**Screening crystals of space group Pmc2_1 that contain oxygen by band gap**

Which of 10 crystals of space group Pmc2_1 that contain oxygen has a band gap of 4.79 eV, within 0.10 eV? Each candidate is calculated in turn. The calculations use HSE06@PBE in GPAW 26.7.0. Before these calculations, the structures had been relaxed with PBE.

For all candidates, the mean atomic mass is known in advance. The values follow.

```
candidate  mean atomic mass (u)
TaSbO5                    54.67
LiHO                       7.98
MgZnSn2O6                 42.31
MgZnGe2O6                 33.09
BaPbS2O8                  44.72
MgZnSi2O6                 24.18
SrPbS2O8                  40.58
MgHf2ZnO6                 54.27
LuNbO4                    55.31
AgBiO2                    87.21
```

The candidates are crystals of space group Pmc2_1 that contain oxygen. For such crystals of space group Pmc2_1 that contain oxygen, earlier results link a higher mean atomic mass with a smaller band gap in most cases. The choice relies on this link.

A first calculation for BaPbS2O8 gives 5.84 eV. This lies above the target. The search moves to a higher mean atomic mass. The candidate is LuNbO4 (55.31 u), and it gives 5.11 eV. The result is too high. Next comes AgBiO2, with a higher mean atomic mass of 87.21 u. Its value is 1.62 eV. The search ends without a match. The results so far and the search rule put the wanted mean atomic mass between 55.31 u and 87.21 u. No untried candidate falls in that range. The closest result came from LuNbO4, at 5.11 eV. The search took three runs.